Selecting one of the crystals that contain lead by its mean nearest-neighbour distance

The aim was to find, among 9 crystals that contain lead, a crystal whose mean nearest-neighbour distance is 2.27 Å to within 0.04 Å. Each candidate was calculated separately using PBE in VASP 6.6.1.

Each candidate's mean atomic mass, which was available beforehand, is given below.

| candidate | structure | mean atomic mass (u) |
|---|---|---|
| Pb4AsTe2Br | C2/m | 154.85 |
| TiPbN2 | R-3m | 70.77 |
| Pb3Te2Se | P3m1 | 159.30 |
| RbPbI2Br | P4/mmm | 125.27 |
| Cs2GePbI6 | P4/m | 130.71 |
| SnPb2C | P3m1 | 136.28 |
| Ge4Pb7C3 | R3m | 126.93 |
| Sc2TiPbO6 | Pmn2_1 | 44.10 |
| VPbSbN | P3m1 | 98.48 |

Earlier results for crystals that contain lead show that those with a higher mean atomic mass mostly also have a larger mean nearest-neighbour distance, and this is used to guide the choice of candidates. The calculation for RbPbI2Br, the first candidate, gives 3.35 Å. Since the result is above the target, I chose a crystal with a lower mean atomic mass, namely Sc2TiPbO6 (44.10 u), which gave 2.05 Å. A linear estimate from the last two points places the target near a mean atomic mass of 57.84 u. The closest remaining candidate is TiPbN2, at 70.77 u, which yielded 2.27 Å. The result agrees with 2.27 Å, which identifies this crystal as the one sought.